The volume per atom of V2C (CdI2 type) as a function of share of V replaced by Mo: work so far

For V2C (CdI2 type), the task is to tune the share of V replaced by Mo until the volume per atom is 12.376 Å³, within 0.080 Å³. Each setting is calculated with PET-OMat-S in UPET. The calculations can be done at 0, 25, 50, 87.5 and 100 % and at no other settings.

A first run at 50 % yields 11.791 Å³. That is too low, and one run does not tell us which way to go, so we made a second run at 100 %. It gives 12.582 Å³. The last two runs define a straight line that crosses the target at about 87 %. At 87.5 %, the closest setting we can use, the result is 12.385 Å³. This result is inside the tolerance, so the search is complete.

For reference, all of these runs are collected in the following table in the order they were carried out.

```
share replaced (%)  volume per atom (Å³)
50                                11.791
100                               12.582
87.5                              12.385
```